We searched 8 crystals that contain strontium for one with a formation energy of -0.57 eV/atom (within 0.10 eV/atom). Candidates were calculated one after another with PBEsol in VASP.

From earlier calculations we had the following values of volume per atom for the candidates.

| candidate | structure | volume per atom (Å³) |
|---|---|---|
| SrHf3O6 | R32 | 12.70 |
| Sr3CdF8 | C2/m | 15.23 |
| Sr2SiGeO6 | Pmma | 10.40 |
| SrO | P4/nmm | 16.55 |
| BaSrTi2O6 | Imm2 | 12.34 |
| Sr2ScTaO6 | Pmm2 | 13.22 |
| SrCa2Te3 | C2/m | 32.87 |
| SrSe2C2N2 | C2/c | 20.13 |

Earlier results for crystals that contain strontium showed that those with a larger volume per atom mostly have a higher formation energy. This guided the choice of candidates.

A first calculation for Sr2SiGeO6 gave -2.63 eV/atom. The result fell short of the target, so we went to SrSe2C2N2, whose volume per atom of 20.13 Å³ is larger. It gave -0.30 eV/atom. Joining the last two results by a straight line gave a volume per atom of about 19.00 Å³. We took SrO, the nearest remaining candidate at 16.55 Å³, and got -2.56 eV/atom. The search ended without a match. Based on the results so far and the rule that guided the search, the wanted crystal should have had a volume per atom between 16.55 Å³ and 20.13 Å³, but none of the untried candidates fell in that range. The closest result was that of SrSe2C2N2, at -0.30 eV/atom.